To settle which biaxial strain in the (010) plane yields a volume per atom of 14.625 Å³ for Si2GeSnC2 (Imm2), within 0.020 Å³, a series of LDA calculations was run in SIESTA 5.4.2. Runs are available at -0.75, 0, +0.75 and +1.5 % and at no other settings.

The first run, at -0.75 %, gives 14.478 Å³.

It is known that stretching a crystal usually gives it more volume. Since the value found so far is too low, the search shifts accordingly to +0.75 %, where the result is 14.746 Å³.

On a linear estimate, the target lies at about +0.07 %. The nearest setting that can be used is 0 %, and it gives 14.616 Å³.

This is within the tolerance of the target value, so no further runs are needed.